We calculate the density of states near the Fermi level of 9 crystals that contain niobium one by one with PBEsol in Quantum ESPRESSO until one lands within 0.02 states/eV per atom of 0.85 states/eV per atom.

Earlier calculations supply the mean nearest-neighbour distance for every candidate. The table collects these values.

| candidate | structure | mean nearest-neighbour distance (Å) |
|---|---|---|
| NbVS4 | Cmmm | 2.330 |
| TaNb3Mo2 | P-3m1 | 2.752 |
| HfTa2NbN4 | Pmm2 | 2.210 |
| Ta2Nb | P-3m1 | 2.822 |
| Ta3NbRu4 | Pmmm | 2.697 |
| HfNbCN | R3m | 2.229 |
| Sr2NbFeO6 | P4/mmm | 2.093 |
| NbS | WC type | 2.499 |
| NbC | zinc blende | 2.079 |

Among crystals that contain niobium, those with a larger mean nearest-neighbour distance mostly have a higher density of states near the Fermi level, according to earlier results. We use this to choose the next candidate. First, NbVS4 yields 0.65 states/eV per atom. Below target. Next comes NbS, with a larger mean nearest-neighbour distance (2.499 Å), and the result is 0.59 states/eV per atom. NbS breaks the rule of thumb and moves the value away from the target. Other factors besides mean nearest-neighbour distance clearly matter, so the search proceeds. To raise the value, we pick a crystal with a larger mean nearest-neighbour distance, TaNb3Mo2 at 2.752 Å. It gives 0.84 states/eV per atom. That result matches the target within the tolerance, and this crystal is the one the search looks for.